At which biaxial strain in the (100) plane does the volume per atom of Ta2ZnO6 (P4_2/mnm) reach 11.560 Å³, within 0.006 Å³? PBEsol calculations in VASP are used to find out. Calculations are available only at 0, +0.5, +1 and +1.5 %.

At 0 %, the first calculation yields 11.475 Å³.

The current value is too low. It is known that stretching a crystal usually gives it more volume. Accordingly, +1 % comes next and yields 11.559 Å³. That matches the target of 11.560 Å³ within the tolerance, and the search stops here.